Strain normal to the plane of Zr2AlRh4Sb (R-3m) as a function of biaxial strain in the (0001) plane

The target is a strain normal to the plane of -2.235 % for Zr2AlRh4Sb (R-3m), with a tolerance of 0.200 %. The setting varied is biaxial strain in the (0001) plane, and each point is calculated with PBEsol in the unnamed plane-wave code. Only -2, -1, +1 and +2 % can be used as settings for the runs.

A first calculation at -1 % returns 1.239 %.

Because a crystal that is stretched in a plane usually gets thinner across it, a value that is too high points to +1 % as the next setting. That run gives -1.144 %.

By a linear estimate, the target lies at about +1.9 %. The next run uses +2 %, the nearest available, and gives -2.222 %.

This is within the tolerance, so the search ends after three runs.